Here we have 14 crystals of four elements, and we look for one with a density of 4.203 g/cm³, within 0.200 g/cm³. The density is calculated for one candidate at a time with rVV10 in VASP 6.6.1. We already have the mean atomic mass for all candidates, as listed here:

| candidate | structure | mean atomic mass (u) |
|---|---|---|
| HfNiPbO4 | I4mm | 72.63 |
| H4CN2O | Pnma | 7.51 |
| ScGeSb3S7 | P3m1 | 58.94 |
| TaSnSe2S2 | P-3m1 | 86.95 |
| TiTaTe2Se2 | P-6m2 | 106.99 |
| TaMo2CN2 | P-6m2 | 68.81 |
| ScInTe2Se | R3m | 98.79 |
| GeBiSbS4 | R3m | 75.94 |
| LiHgB2C2 | P-3m1 | 42.20 |
| AlGaSbN | P3m1 | 58.12 |
| MoGePbO6 | P312 | 52.42 |
| MnFeH4O4 | P2/m | 17.88 |
| Ti4AlSiC2 | P-6m2 | 33.82 |
| SiGeSn2O8 | I-4m2 | 38.84 |

Earlier results for crystals of four elements show that those with a higher mean atomic mass mostly have a higher density. We use this to guide our choice.

First we calculate MoGePbO6 and get a density of 6.279 g/cm³. Since the result is too high, the next candidate should have a lower mean atomic mass. We take Ti4AlSiC2 (33.82 u) and get 4.133 g/cm³. This crystal meets the target of 4.203 g/cm³, so no more candidates need to be checked. In total the search took two runs.